Which pressure gives TaPb2BiO6 (P4/mmm) a lattice parameter a of 4.1959 Å, within 0.0040 Å? Runs with PBEsol in CP2K 2026.2 settle this. Restrict the search to 0, 2, 4, 6 and 8 GPa, since these are the only settings at which runs can be carried out.

Starting at 8 GPa, the calculation gives 4.1750 Å. At present the value is too low. It is known that pressure usually shortens the lattice parameters, so the search moves to 4 GPa. This gives 4.2137 Å. A linear estimate from the last two runs puts the target near 5.8 GPa. We take the closest setting, 6 GPa, and obtain 4.1936 Å. That is close enough to the target, so we stop here.